**The density of AlSb (zinc blende) as a function of biaxial strain in the (110) plane: locating a target value**

We look for the biaxial strain in the (110) plane that brings the density of AlSb (zinc blende) to 4.15 g/cm³, allowing a tolerance of 0.01 g/cm³. The calculations use r2SCAN in the unnamed plane-wave code. Since calculations could be done at -1.5, -0.75, 0, +0.75 and +1.5 % only, the question must be answered among these values.

At 0 %, the starting point, the result is 4.19 g/cm³. At present the result is too high. We know that stretching a crystal usually lowers its density, and this points towards +1.5 %. That setting gives 4.10 g/cm³. Fitting a straight line to the last two runs puts the target at about +0.67 %. We take +0.75 %, as close as we can get, and find 4.15 g/cm³. Since this is within the tolerance of the target value, the search is complete after three runs.